The aim is a minimum direct gap of 1.51 eV, within 0.06 eV, among 9 crystals that contain phosphorus. Each candidate gets its own r2SCAN+rVV10 calculation in VASP 6.6.1. No relaxation was part of these runs. The structures had already been relaxed with PBEsol.

For guidance, the table gives the known mean atomic mass of every candidate.

```
candidate           mean atomic mass (u)
Sc3PO7 (R3m)                       25.26
Al3GaIn2P6 (Cm)                    47.18
InP (wurtzite)                     72.90
MgGeP2 (I-42d)                     39.72
AlGa2InP4 (P-42m)                  50.64
Al2Ga3Sb3P2 (Cm)                   69.04
AlIn3P4 (R3m)                      61.92
Ba10P5Br4Cl (R-3m)                 94.16
Al2AsP (R3m)                       39.96
```

Earlier results for crystals that contain phosphorus show that those with a higher mean atomic mass mostly have a smaller minimum direct gap. This guides the choice among the candidates. For AlGa2InP4, the first candidate, the calculated minimum direct gap is 1.78 eV. Above target, so the next pick is AlIn3P4, whose mean atomic mass, 61.92 u, is higher. Result: 1.53 eV. This is the crystal we were looking for, so the search stops here.